We want the density of Ga2PN (P-4m2) to come to 4.84 g/cm³, within 0.01 g/cm³, and ask which strain along [100] under uniaxial stress achieves this. The answer comes from optB88-vdW calculations in VASP. We can carry out runs at -3.6, -2.4, -1.2 and 0 % and at no other settings.

Our first calculation is made at 0 %. It gives 4.82 g/cm³.

So far the value is too low. Physics gives a clear hint here: stretching a crystal usually lowers its density. Following that hint, we move to -2.4 % and obtain 4.88 g/cm³.

The last two points, joined by a straight line, reach the target at about -0.8 %. At -1.2 %, the nearest setting, the result is 4.85 g/cm³.

This meets the tolerance, and no further runs are needed.